At which biaxial strain in the (10-10) plane does the mean nearest-neighbour distance of InN (wurtzite) come to 2.1778 Å, within 0.0009 Å? I settle this with PBE calculations in VASP. The protocol allows runs at -2.25, -1.5, -0.75 and 0 % and at no other settings.

At 0 %, the first calculation yields 2.1843 Å. The last run left the value too high. Given that stretching a crystal usually moves its atoms apart, the next setting should be -0.75 %. With it I get 2.1782 Å. With this the target is met, and I close the search after two runs.